I searched for the pressure at which the Young's modulus of BP (wurtzite) comes to 338.5 GPa, with a tolerance of 2.0 GPa, running PET-OMAD-S in UPET. The only settings I can do runs at are 0, 4, 8 and 16 GPa.

At 0 GPa the first calculation gives 321.8 GPa.

A run at one limit of the range gave a value that is too low. The search can only move inward from there. Next comes 4 GPa, with a result of 332.7 GPa.

A linear estimate from the last two runs gives roughly 6.1 GPa, so the next run was at 8 GPa, the closest I can do, with 337.5 GPa.

This is close enough to 338.5 GPa, so no further runs were needed.